Here we want to know what biaxial strain in the (001) plane brings the strain normal to the plane of Ge2SiN4 (I-42d) to -1.893 %, within a tolerance of 0.200 %. Each step is a calculation with MACE-MPA-0 using MACE. Before you choose, check which settings are available. The calculations exist only for -2, -1, +1 and +2 %.

To begin, a run at -1 % yields 1.113 %.

So far the value is too high. Since a crystal that is stretched in a plane usually gets thinner across it, the next setting should lie on the side this points to, so we try +1 %. It gives -1.022 %.

Using a straight line through the two latest results, the estimate is about +1.8 %. The closest setting we can use is +2 %, and it yields -2.005 %.

We are now within the tolerance, which ends the search after three runs.